For Nb2Co7 (C2/m), the biaxial strain in the (100) plane was sought at which the density equalled 8.935 g/cm³ to within 0.003 g/cm³. The runs used MACE-MPA-0 in MACE. The set of settings at which runs could be made was restricted to -1.6, -0.8, 0, +0.8 and +1.6 %.

A first calculation was made at 0 %. The result was 9.001 g/cm³.
The run left the value too high. As stretching a crystal usually lowers its density, the setting was moved to +0.8 %, and the result was 8.944 g/cm³.
Since the last step had not gone far enough, the next run went on to +1.6 %. It gave 8.937 g/cm³.
The tolerance was met at this point, and the search ended.